Among 13 crystals of four elements, I looked for one with an effective hole mass of 0.70 mₑ, within 0.06 mₑ, calculating one at a time with PBEsol in GPAW 26.7.0. Before these calculations, I relaxed the structures with PBE. Earlier calculations already give the band gap of every candidate, listed below.

| candidate | band gap (eV) |
|---|---|
| Al2BAs2P (Imm2) | 0.5 |
| BaTiAl2O6 (P4/mmm) | 0.4 |
| CaTi2PbO6 (P4mm) | 1.7 |
| AlGaBi2O6 (R-3) | 2.5 |
| MgPbSeS (R3m) | 0.7 |
| GaBSbAs (R3m) | 0.6 |
| TiSnPb2O6 (I4mm) | 2.1 |
| GePb2SeS2 (P3m1) | 0.4 |
| BaZrAl2O6 (P4/mmm) | 1.6 |
| Hf2SiSnO8 (Immm) | 1.9 |
| Zn4TeSe2S (Aem2) | 1.0 |
| BaHfAl2O6 (R32) | 3.1 |
| Ba2NaLiBi2 (P-62m) | 0.4 |

For crystals of four elements, previous results suggest that the band gap and the effective hole mass mostly rise together. Candidates with a larger band gap should therefore have a larger effective hole mass, and I chose on that basis.

The first candidate was BaHfAl2O6, and its effective hole mass came out as 1.09 mₑ. With the result too high, AlGaBi2O6 came next because of its smaller band gap (2.5 eV). It gave 1.05 mₑ. Too high, so I picked TiSnPb2O6, whose band gap of 2.1 eV is smaller. Its result was 0.70 mₑ. This one fits, and the search ended after three runs.